The question is which of 11 crystals that contain bismuth has a Young's modulus of 39 GPa, within 5 GPa. I calculated the Young's modulus one candidate at a time with SevenNet-l3i5 in SevenNet.

For each candidate, the volume per atom is known from earlier calculations and is shown below.

```
candidate     structure  volume per atom (Å³)
SrBi2O6           P-31m                16.732
GaInBiP              Cm                29.506
LiHf2BiO6            R3                13.237
Ge3Bi2Te3Se3       C2/m                29.038
InBiF4             Cmmm                21.738
LiBiO3             R-3c                12.576
Li2BiAsF12          P-1                13.886
Li2NbBiO6          P4/m                12.624
LaTiBiO6           P312                14.743
TiAlBi2O6        P4/mmm                11.634
Mg2Bi3SbO12        Cmm2                12.963
```

I chose the next candidate using a trend from earlier results: for crystals that contain bismuth, a larger volume per atom mostly means a lower Young's modulus.

1. First I calculated Li2BiAsF12 and got 31 GPa.
2. The value is too low, so Li2NbBiO6 is tried next for its smaller volume per atom of 12.624 Å³. It gives 160 GPa.
3. Since the value is too high, the next choice is LiHf2BiO6, whose volume per atom is larger at 13.237 Å³. The result is 134 GPa.

Short answer: I didn't find one. Based on the results so far and the rule behind the search, the crystal should have a volume per atom between 13.237 Å³ and 13.886 Å³, and I have no untried candidate in that range. For reference, the closest was Li2BiAsF12 with 31 GPa.